# Worked exercise: searching crystals of two elements for a given transverse speed of sound

Our target is a transverse speed of sound of 7.6 km/s, with a tolerance of 0.2 km/s. The candidates are 13 crystals of two elements. We compute their transverse speeds of sound one by one with PBE+D4 in CP2K.

Before starting, we collect the volume per atom of each candidate. These results come from earlier calculations and appear in the table below.

\begin{tabular}{lr}
\hline
candidate & volume per atom (Å³) \\
\hline
Li2Te (antifluorite) & 22.134 \\
AlP (wurtzite) & 20.277 \\
AlSb (zinc blende) & 29.218 \\
InP (wurtzite) & 25.768 \\
SiC (wurtzite) & 10.260 \\
CdTe (zinc blende) & 35.145 \\
InN (rock salt) & 12.881 \\
InP (zinc blende) & 25.762 \\
Li2S (antifluorite) & 14.930 \\
InN (zinc blende) & 15.926 \\
GaP (rock salt) & 16.570 \\
CuCl (wurtzite) & 19.169 \\
SiC (R-3m) & 10.854 \\
\hline
\end{tabular}

For crystals of two elements, earlier results link the volume per atom to the transverse speed of sound. A larger volume per atom mostly comes with a lower transverse speed of sound. The search follows this trend.

A first calculation for Li2Te yields a transverse speed of sound of 2.4 km/s. That value is too low. A smaller volume per atom should help, so we try SiC (wurtzite) (10.260 Å³). The result is 7.7 km/s. The value matches the target within the tolerance. This crystal is the one sought, found after two runs.